At what strain along [001] under uniaxial stress does the mean nearest-neighbour distance of Ni6SiGe (P4/mmm) reach 2.479 Å, within 0.001 Å? We answer this with PBE calculations in VASP. Runs are limited to -2, -1, 0, +1 and +2 %, and no intermediate settings are available.

At +2 %, the starting point, the result is 2.486 Å. So far the value is too high. It is known that stretching a crystal usually moves its atoms apart. The search therefore moves to +1 %, which gives 2.482 Å. From the last two runs, a linear estimate puts the target at roughly +0.2 %. The run at 0 %, the nearest available setting, gives 2.479 Å. The target value is thus reached within the tolerance, and the search ends at this point.

A summary of these runs, in the order in which they were performed, is given in the following table.

```
strain (%)  mean nearest-neighbour distance (Å)
2                                         2.486
1                                         2.482
0                                         2.479
```